Calculations with PET-OMAD-S+D3(BJ) in UPET are used to find the biaxial strain in the (001) plane for which Al2GaInN4 (Cm) attains a mean nearest-neighbour distance of 1.933 Å, to within 0.001 Å. The settings considered here are restricted to -1.6, -0.8, 0, +0.8 and +1.6 %.

A first calculation at −0.8 % gives 1.914 Å. It is known that stretching a crystal usually moves its atoms apart. With the current value too low, the calculation was therefore repeated at +0.8 %, which yielded 1.926 Å. A straight line through the last two runs reaches the target at about +1.73 %. The nearest available setting, +1.6 %, gives 1.932 Å. The target is thus reached within the tolerance, and the search was completed after three runs.